**Search over biaxial strain in the (0001) plane for a chosen volume per atom of SiC (P6_3mc)**

I want the biaxial strain in the (0001) plane at which SiC (P6_3mc) has a volume per atom of 10.68 Å³, to within 0.02 Å³. The runs are CHGNet 0.3.0 calculations in the chgnet package. My calculations are restricted to -1.5, -0.75, 0, +0.75 and +1.5 %, so the answer has to come from those runs.

First run at -1.5 %: 10.31 Å³.
Stretching a crystal usually gives it more volume. With the current value too low, that points me to 0 %, and the run there gives 10.50 Å³.
Drawing a straight line through the last two results, I expect the target near +1.42 %. I run the closest setting, +1.5 %, and get 10.67 Å³.
The result matches the target of 10.68 Å³ closely enough, so I end the search.